The task is to find which of 12 sheets that contain hafnium has a band gap of 1.062 eV, within 0.100 eV. For this, the band gap of one candidate after another is calculated with optB88-vdW, using CP2K. The mean nearest-neighbour distance of each candidate is known from earlier calculations and is listed in the following table.

```
candidate            form  mean nearest-neighbour distance (Å)
ZrHf4TiS12   single layer                               2.5118
ZrHf2S6          2 layers                               2.5518
Hf3Te2Se3S   single layer                               2.6818
HfTiTe4      single layer                               2.8345
HfO2         single layer                               2.0919
ZrHfSnSe2S4  single layer                               2.5640
ZrHfSnSe6    single layer                               2.6742
HfTaSe2S2        2 layers                               2.5385
HfSnSe2S2    single layer                               2.5802
Hf2GeSnO6    single layer                               2.0654
ZrHfSnS6     single layer                               2.5303
Zr2HfTiSe8   single layer                               2.6436
```

From earlier results it is known that, for sheets that contain hafnium, the band gap is mostly smaller when the mean nearest-neighbour distance is larger. This rule, which is limited to sheets that contain hafnium, is followed here.

A value of 0.000 eV is obtained for HfSnSe2S2, the first candidate. The value is too low. The next candidate is therefore ZrHfSnS6, whose mean nearest-neighbour distance of 2.5303 Å is smaller, and 1.048 eV is found for it. With this crystal the target is reached, so no further candidates need to be calculated.